At which strain along [0001] under uniaxial stress does the density of NbAl10W (R-3) reach 4.839 g/cm³, within 0.005 g/cm³? I answer this with PBEsol calculations in VASP. Runs are available at -2, -1, 0, +1 and +2 % and at no other setting.

I start at -1 % and get 4.879 g/cm³. The current result is too high. I use the fact that stretching a crystal usually lowers its density to choose the side, and run +1 %. The result is 4.830 g/cm³. The runs at -1 % and +1 % lie on either side of the target. I pick 0 % between them and get 4.854 g/cm³. The search ends without a match. The target of 4.839 g/cm³ lies between the results for 0 % and +1 %, which are neighbours, yet both miss the tolerance. I report +1 % as the closest, with 4.830 g/cm³. Interpolating linearly between the two gives about +0.6 %.

Here are all of these runs in one table, in the order I carried them out.

| strain (%) | density (g/cm³) |
|---|---|
| -1 | 4.879 |
| 1 | 4.830 |
| 0 | 4.854 |